Which of 11 films with (11-20) faces has an electron affinity of 1.318 eV, to within 0.090 eV? We calculate the electron affinity for one candidate at a time, using PBE0@PBE in GPAW. Note for beginners: the structures were not relaxed with the same method. That step was done beforehand with LDA.

Before we begin, it helps to look at the band gap of each candidate, known from earlier calculations.

```
candidate	crystal structure	film	band gap (eV)
AlGaSbAs(11-20)	R3m	8.3 Å	1.99
Mg2ZnCdO4(11-20)	P3m1	4.9 Å	4.18
Zn2CdTe3(11-20)	P3m1	8.7 Å	3.27
B3SbAsP(11-20)	P3m1	6.8 Å	1.60
InAlN2(11-20)	P3m1	6.6 Å	2.91
SnC(11-20)	wurtzite	5.3 Å, H-capped	4.60
Cs2ICl(11-20)	R-3m	10.0 Å	5.41
Si3Ge(11-20)	P3m1	3.8 Å, H-capped	4.38
Mg3ZnO4(11-20)	P3m1	4.8 Å	4.82
NaAlSeS(11-20)	R3m	5.4 Å	3.42
NaNbO3(11-20)	R3c	10.8 Å	5.20
```

Earlier results for films with (11-20) faces show that those with a larger band gap mostly have a smaller electron affinity. We use this to guide our choice.

We start with Cs2ICl(11-20), whose electron affinity comes out as 0.803 eV.

That is too low, so we pick a crystal with a smaller band gap: SnC(11-20), whose band gap is 4.60 eV. It gives 1.282 eV.

This lies within the tolerance, so we have found our crystal after two runs.